We search for the thickness of a film with (11-20) faces at which the ionisation energy of AlP (wurtzite) reaches 5.98 eV within 0.01 eV, using PBE+rVV10L calculations in VASP. All calculations use structures that we first relax with PBE. The available settings are limited to 3.9, 7.8, 11.7 and 15.5 Å.

At 11.7 Å, the first calculation yields 5.78 eV. The value falls short of the target. To find the direction, we run a second calculation at 15.5 Å, which gives 5.71 eV.

We switch to the opposite side with a run at 7.8 Å, because the last step moves away from the target. The result is 5.88 eV. The direction is right but the step too small, so the next run uses 3.9 Å and gives 5.99 eV. This satisfies the tolerance, and the search concludes.